Determination of the biaxial strain in the (0001) plane at which Bi3Se4 (R-3m) reaches a target mean nearest-neighbour distance

Objective: find the biaxial strain in the (0001) plane at which the mean nearest-neighbour distance of Bi3Se4 (R-3m) reaches 2.9109 Å within 0.0010 Å. Each run is an LDA calculation in SIESTA. Runs are available only at the following settings: -3, -2, -1 and 0 %.

First run: setting 0 %, result 2.9135 Å. As stretching a crystal usually moves its atoms apart, a value that is too high indicates on which side to continue. The next run uses −2 % and yields 2.9027 Å. Bracket: −2 % to 0 %. Next setting: −1 %. Result: 2.9073 Å. −1 % and 0 % are neighbouring settings, and the target of 2.9109 Å lies between their results. Neither result is within the tolerance. The closer one is obtained with 0 %: 2.9135 Å. Linear interpolation between the two results reaches the target at about −0.4 %.